Which pressure gives SrO (rock salt) a mean nearest-neighbour distance of 2.532 Å? We accept any result within 0.005 Å. To find out, we run PBEsol calculations in CP2K. Keep in mind that only a few settings are available. They are 0, 3, 6 and 12 GPa.

We begin at 0 GPa. The first run gives 2.572 Å. The current value is too high. Here the physics helps, since pressure usually brings the atoms closer together. The next setting is therefore 3 GPa. It gives 2.546 Å. Draw a straight line through the last two runs. It reaches the target at about 4.6 GPa. The nearest available setting is 6 GPa, which gives 2.523 Å. Between 3 GPa and 6 GPa there are no more settings to try. The target of 2.532 Å sits between their two results. Both results fall outside the tolerance. We report 6 GPa as the closest, with 2.523 Å. A straight line through both results meets the target near 4.8 GPa.